Which of these 10 films with (11-20) faces that contain tellurium reaches an ionisation energy of 5.436 eV within 0.040 eV? Running them in turn with PBEsol in the unnamed code. Earlier calculations give the mean nearest-neighbour distance of each candidate. They are listed below.

```
candidate,crystal structure,film,mean nearest-neighbour distance (Å)
Zn2Hg3Te4Se(11-20),R3m,4.4 Å,2.5890
Pb3TeSeS(11-20),P3m1,10.9 Å,2.8094
Mg2TeS(11-20),P3m1,6.4 Å,2.5196
Zn5Te2Se2S(11-20),R3m,4.1 Å,2.3883
GaHgSbTe(11-20),R3m,6.6 Å,2.6561
AlAuTe2(11-20),P3m1,6.6 Å,2.6461
ZnInAsTe(11-20),R3m,6.4 Å,2.5158
Sc2Tl5Bi3Te10(11-20),–,"11 Å, Sc at the surface",3.0029
MgZn4Te5(11-20),R3m,4.3 Å,2.5828
Zn3Hg2TeS4(11-20),–,"8 Å, Te at the surface",2.3683
```

Among films with (11-20) faces that contain tellurium, earlier results link a larger mean nearest-neighbour distance to a lower ionisation energy in most cases. The choice follows this. First calculation, Zn2Hg3Te4Se(11-20): 5.243 eV. Under target, so smaller mean nearest-neighbour distance next. Candidate Mg2TeS(11-20), mean nearest-neighbour distance 2.5196 Å. Result: 5.724 eV. Linear estimate: mean nearest-neighbour distance near 2.5612 Å. Nearest remaining candidate is MgZn4Te5(11-20), at 2.5828 Å. Got 5.435 eV. The crystal we looked for is found. The search ends.